Calculations with PBE in Quantum ESPRESSO 7.5 were run on one candidate at a time to find which of 14 films that contain oxygen had an electron affinity of 4.960 eV, within 0.100 eV.

The following values of mean nearest-neighbour distance, one per candidate, came from earlier calculations.

| candidate | crystal structure | film | mean nearest-neighbour distance (Å) |
|---|---|---|---|
| Y2O3(0001) | R-3c | 15.2 Å | 2.1983 |
| LiTaO3(0001) | R-3 | 4.8 Å | 1.9406 |
| TiO2(100) | rutile | 4.6 Å | 1.8238 |
| Mg2ZnCdO4(11-20) | R3m | 6.2 Å | 2.0026 |
| Bi2TeO2(101) | I4/mmm | 7.7 Å | 2.3771 |
| V2Cd2O7(110) | C2/m | 5.5 Å | 1.8101 |
| AlIn2Cu3O6(100) | C2/m | 7.1 Å | 1.8666 |
| AlPO4(100) | I-4 | 10.2 Å | 1.5857 |
| Sr2ZrHfO6(001) | P2_1/c | 5.9 Å | 2.0902 |
| SiO2(0001) | P3_121 | 7.3 Å | 1.5898 |
| ZrHfO4(001) | P2_1/c | 5.4 Å | 1.9725 |
| Y2HfO5(001) | Cmcm | 10.9 Å | 2.0970 |
| La2ScInO6(010) | P2_1/c | 5.7 Å | 2.1188 |
| PbSb2O6(11-20) | P-31m | 5.4 Å | 1.9913 |

The choice was guided by earlier results for films that contain oxygen: in most of them, a larger mean nearest-neighbour distance came with a smaller electron affinity. ZrHfO4(001) was calculated first and gave 3.164 eV. Being too low, the value called for a crystal with a smaller mean nearest-neighbour distance. V2Cd2O7(110), at 1.8101 Å, was chosen and gave 4.721 eV. The result was below the target, so the next candidate had a smaller mean nearest-neighbour distance. This was SiO2(0001) (1.5898 Å), which gave 4.917 eV. This crystal was accepted as the one sought, which ended the search.